At which share of Zn replaced by Ga does the maximum atomic spin moment of MnZn (CsCl type) reach 2.801 μB, within 0.004 μB? We answer this with PBEsol calculations in VASP. We can only run the calculation at the following settings: 0, 6.25, 12.5 and 25 %.

We start at 25 % and obtain 2.584 μB. With the first run at one end of the range giving too low a value, the search can only continue toward the other end. The next step is 6.25 %, which yields 2.789 μB.

The direction was right, the step too short. At 0 %, further on, the result is 2.798 μB. Since this lies within the tolerance, we stop here.

The table below lists every run described above, in the order in which it was made.

```
share replaced (%)  max. spin moment of an atom (μB)
25                                             2.584
6.25                                           2.789
0                                              2.798
```